Among 11 crystals of space group Cm that contain phosphorus, one with a longitudinal speed of sound of 4.786 km/s within 0.080 km/s is searched for. Each candidate is calculated in turn with PET-OMAD-S using UPET. The table below lists the mean nearest-neighbour distance of every candidate, as obtained in earlier calculations.

```
candidate      mean nearest-neighbour distance (Å)
Al2In4Sb2AsP3                                 2.52
Al2GaIn3As3P3                                 2.47
In4Sb3P                                       2.69
AlGaIn4Sb2P4                                  2.47
AlGaIn4As2P4                                  2.45
Al3As2P                                       2.41
AlB2SbAsP                                     2.13
TaVWP3                                        2.41
AlGa2In2As3P2                                 2.44
In4SbAsP2                                     2.59
Al2In3SbP4                                    2.46
```

The choice is guided by a trend seen in earlier results for crystals of space group Cm that contain phosphorus: as the mean nearest-neighbour distance rises, the longitudinal speed of sound mostly falls.

A longitudinal speed of sound of 3.598 km/s is obtained for In4Sb3P, the first candidate.

Since the value is too low, Al2In4Sb2AsP3 is calculated next for its smaller mean nearest-neighbour distance of 2.52 Å. The result is 4.398 km/s.

A straight line through the last two points meets the target at a mean nearest-neighbour distance of about 2.44 Å. The nearest remaining crystal is AlGa2In2As3P2 (2.44 Å), which gives 4.760 km/s.

This matches 4.786 km/s within the tolerance, so the search is concluded with this crystal.